# Which value of the pressure gives MgZnSn2O6 (R3) the required minimum direct gap

Here is a search problem. For MgZnSn2O6 (R3), at which pressure does the minimum direct gap come to 2.24 eV within 0.01 eV? The runs use PBEsol in VASP 6.6.1. For this exercise, a calculation can be done at 0, 2, 4, 6 and 8 GPa, but not in between or beyond these values.

We start at 0 GPa. The result is 2.03 eV. We began at one end of the range and got a value below the target. The search can only continue in one direction now. Trying 4 GPa gives 2.14 eV.

Drawing a straight line through the last two points, we expect the target near 7.6 GPa. We run the closest setting, 8 GPa, and get 2.24 eV. That is close enough to the target of 2.24 eV, and we can stop.